### Selecting one of the crystals of three elements by its band gap

Among 13 crystals of three elements, I looked for one with a band gap of 6.77 eV (within 0.40 eV), calculating candidates one by one with GLLB-SC in GPAW. Before these calculations, the structures were relaxed with a different method, PBEsol.

For guidance, the table gives the known mean atomic mass of every candidate.

| candidate | mean atomic mass (u) |
|---|---|
| GaBP2 (P3m1) | 36 |
| TiGeO4 (P6_3) | 31 |
| Li5BrCl4 (Immm) | 26 |
| NaPF6 (Fm-3m) | 21 |
| GaInN2 (R-3m) | 53 |
| MgSiO3 (R-3) | 20 |
| GaAl3As4 (P-43m) | 56 |
| TiPtGe (half-Heusler) | 105 |
| SrZrO3 (cubic perovskite) | 45 |
| CaMg2Bi2 (P-3m1) | 101 |
| ScAl3N4 (Pm-3m) | 23 |
| Ge5SnSe6 (Pm) | 80 |
| TaVO5 (I4mm) | 45 |

Earlier results for crystals of three elements show that those with a higher mean atomic mass mostly have a smaller band gap, and this is used to guide the choice of candidates.

Starting with GaBP2, the result is 0.72 eV. That is too low, so the next candidate should have a lower mean atomic mass: MgSiO3, at 20 u. It gave 9.82 eV. A linear estimate from the last two results points to a mean atomic mass near 25 u. The closest remaining candidate is Li5BrCl4, at 26 u, which gives 9.28 eV. Since the result is above the target, I chose a crystal with a higher mean atomic mass, namely TiGeO4 (31 u), which gave 6.94 eV. With this result, the crystal sought has been found, after four runs.